# Determination of the strain along [001] under uniaxial stress that gives Ti7CoCu8 (Pmm2) a prescribed transverse strain

For Ti7CoCu8 (Pmm2), the strain along [001] under uniaxial stress is sought at which the transverse strain equals −0.524 %, within 0.100 %. Calculations with r2SCAN, carried out in VASP 6.6.1, provide the answer. The available settings are restricted to -3, -1.5, +1.5 and +3 %, and no intermediate values can be computed.

A first calculation at +3 % yields −1.140 %. The next run uses −1.5 % and gives 0.585 %. This setting was chosen because the value so far was too low, and a crystal that is stretched in one direction usually shrinks across it. A straight line through the last two runs reaches the target at about +1.4 %. The nearest available setting is +1.5 %, which gives −0.568 %. This result agrees with the target of −0.524 % within the tolerance, and the search ends after three runs.